# Finding the right biaxial strain in the (100) plane for the volume per atom of Sc5InN6 (C2/m)

The goal is to find the biaxial strain in the (100) plane at which the volume per atom of Sc5InN6 (C2/m) comes to 11.240 Å³, give or take 0.020 Å³. The tool for this is PBEsol, run in Quantum ESPRESSO. Runs were possible at a fixed set of values, namely -1, -0.5, 0, +0.5 and +1 %.

We start at 0 %. The result is 11.371 Å³. A known effect guides the next step: stretching a crystal usually gives it more volume. The value so far is too high. So the search moves to -0.5 %. That run gives 11.288 Å³. A linear estimate from the last two runs puts the target near -0.79 %. We run at -1 %, the nearest setting. The result is 11.207 Å³. The search stops here with no setting that fits. Neighbouring settings -1 % and -0.5 % give results on either side of 11.240 Å³. Neither is within the tolerance. Setting -1 % comes closest, with 11.207 Å³. Linear interpolation puts the target at around -0.80 %.

The table below lists every run described above, in the order in which it was made.

| strain (%) | volume per atom (Å³) |
|---|---|
| 0 | 11.371 |
| -0.5 | 11.288 |
| -1 | 11.207 |